At which strain along [110] under uniaxial stress does the uniaxial stress of BaMnSb2 (I4/mmm) come to -0.4 GPa, within 0.1 GPa? Calculations with MACE-MPA-0 in MACE 0.3.16 answer this. Keep in mind that calculations are possible at -1.5, -0.75, +0.75 and +1.5 % only.

The search begins at -1.5 %, which gives -0.8 GPa. So far the result is too low, and it is known that more stretching needs more tensile stress. The search therefore continues with -0.75 % and obtains -0.4 GPa. Since this is within the tolerance, no further runs are needed. In total the search took two runs.